**Which biaxial strain in the (001) plane gives ZrHfTi2O8 (I-4) the mean nearest-neighbour distance I wanted**

I searched for the biaxial strain in the (001) plane at which the mean nearest-neighbour distance of ZrHfTi2O8 (I-4) comes to 1.922 Å, with a tolerance of 0.002 Å, running MACE-MPA-0 in MACE. For this I'm restricted to runs at -2.4, -1.2, 0, +1.2 and +2.4 %.

First I tried 0 %. That gives 1.910 Å. So far the value is too low. We know that stretching a crystal usually moves its atoms apart, so the next setting I tried was +1.2 %. It gave 1.922 Å. That is within the tolerance, so I stopped there.